Tuning of the mean nearest-neighbour distance of Ba2SrCaTi4O12 (I4/mmm) by biaxial strain in the (110) plane

The biaxial strain in the (110) plane at which the mean nearest-neighbour distance of Ba2SrCaTi4O12 (I4/mmm) reaches 2.1169 Å within 0.0020 Å is sought. It is determined by rigid-ion Morse calculations with LAMMPS. Only -3, -2, -1 and 0 % are supported as settings for new runs.

A first run is made at -2 %, giving 2.1034 Å.

It is known that stretching a crystal usually moves its atoms apart. With the current value too low, 0 % was therefore chosen next, and 2.1327 Å was obtained.

A straight line through the last two runs reaches the target at about -1.1 %. The nearest available setting is -1 %, which gives 2.1183 Å.

This is within the tolerance, and the search ends.